Among 12 crystals that contain arsenic, we looked for one with a band gap of 0.720 eV, allowing 0.080 eV, and evaluated the candidates one by one with PBEsol in SIESTA. Each structure was first relaxed with r2SCAN, and these calculations started from the result. Below, each candidate is shown with its known mean atomic mass.

| candidate | structure | mean atomic mass (u) |
|---|---|---|
| B5Sb3As2 | Imm2 | 57 |
| Al5As2P2N | R3m | 36 |
| InAs | wurtzite | 95 |
| Al5As3P2 | I-4m2 | 42 |
| CaAlAsO | P6_3mc | 39 |
| Mg2As2O7 | C2/m | 28 |
| Zn2SnPbSb2As2 | C2 | 106 |
| Cd2As2O7 | C2/m | 44 |
| TaNbAsP | Imm2 | 95 |
| Ag3AsSe3 | R3c | 91 |
| TaAsO4 | P-4m2 | 53 |
| Al7As6P | R3m | 48 |

In earlier results for crystals that contain arsenic, the band gap was mostly smaller where the mean atomic mass was higher. The search uses this as a guide. The first candidate is TaNbAsP, whose band gap comes out as 0.000 eV. As this falls short of the target, we moved to Ag3AsSe3, a crystal with a lower mean atomic mass (91 u), which gives 0.767 eV. The result falls within the tolerance, so this is the crystal the search was looking for.